Calculations with PBEsol+D3(BJ) in SIESTA were used to determine at which share of Cl replaced by Br the density of NaCl (rock salt) came to 2.9 g/cm³, within 0.1 g/cm³. Runs were possible at 0, 25, 50, 75 and 100 % and at no intermediate or further settings.

The first value obtained, at 25 %, was 2.6 g/cm³.
The value lay below the target, but one run did not indicate the direction of change. A second run at 0 % gave 2.3 g/cm³.
Drawing a straight line through the last two results placed the target near 50 %. The closest setting available was 50 %, and it gave 2.9 g/cm³.
That value was close enough to 2.9 g/cm³, and no further runs were made. In total the search took three runs.

For reference, the runs were gathered in the following table in chronological order.

| share replaced (%) | density (g/cm³) |
|---|---|
| 25 | 2.6 |
| 0 | 2.3 |
| 50 | 2.9 |